# Screening of point defects in crystals that contain mercury for a target change in volume per atom

Among 12 point defects in crystals that contain mercury, a crystal with a change in volume per atom of 2.486 % (tolerance 0.300 %) is sought. Candidates are calculated one after the other with LDA using CP2K.

For each candidate, the distance to the site's neighbours from earlier calculations is given in the table below.

| candidate | crystal structure | defect | mean distance to neighbours (Å) |
|---|---|---|---|
| HgTe | zinc blende | 12.5% As | 2.55 |
| MgZn3Hg2Te6 | Cm | 16.7% As | 2.52 |
| Hg4Te3S | I-42m | I-doped, cell of 32 atoms | 3.06 |
| MgHgS2 | R3m | Ga-doped, +1.5% biaxial strain in the (0001) plane, cell of 28 atoms | 2.31 |
| HgCN2 | P2_1/c | Zn-doped, cell of 32 atoms | 1.96 |
| ZnHgTeS | Pmm2 | Sb-doped, cell of 32 atoms | 2.62 |
| CdHgTeS | P3m1 | 25% V, +0.8% biaxial strain in the (0001) plane | 2.53 |
| CdHg3Se4 | P-42m | Mg-doped, −0.5% biaxial strain in the (001) plane, cell of 32 atoms | 2.58 |
| Cu2HgGeS4 | Pmn2_1 | Si-doped, cell of 32 atoms | 2.14 |
| ZnHg3Se2S2 | Pmm2 | Br-doped, cell of 32 atoms | 2.84 |
| CdHg2Te3 | Imm2 | Bi-doped, cell of 30 atoms | 3.02 |
| CdHg4Te5 | I-4m2 | 25% In | 2.85 |

Earlier results for point defects in crystals that contain mercury show that a larger distance to the site's neighbours mostly goes with a larger change in volume per atom. This is used to guide the choice of candidates.

The first candidate is Sb-doped ZnHgTeS, and its change in volume per atom comes out as -0.383 %. Since the result is too low, a larger distance to the site's neighbours is required. The candidate Bi-doped CdHg2Te3 (3.02 Å) gives 2.404 %. The crystal looked for is thus identified, its result matching the target of 2.486 %.